The question is at which biaxial strain in the (001) plane the mean nearest-neighbour distance of InBN2 (P-4m2) comes to 1.781 Å, within 0.001 Å. It was answered by calculations with PET-OMAD-S using UPET. Results can be obtained at -1, -0.5, 0, +0.5 and +1 %, and at no other settings.

The calculation at -0.5 %, the first of the series, gave 1.773 Å. The result up to this point was too low. This, together with the fact that stretching a crystal usually moves its atoms apart, led to 0 % being calculated next, and 1.777 Å was obtained.

A straight line through the last two runs reaches the target at about +0.50 %. The nearest available setting, +0.5 %, gave 1.781 Å. The value agrees with the target of 1.781 Å within the tolerance, and the search was therefore stopped after three runs.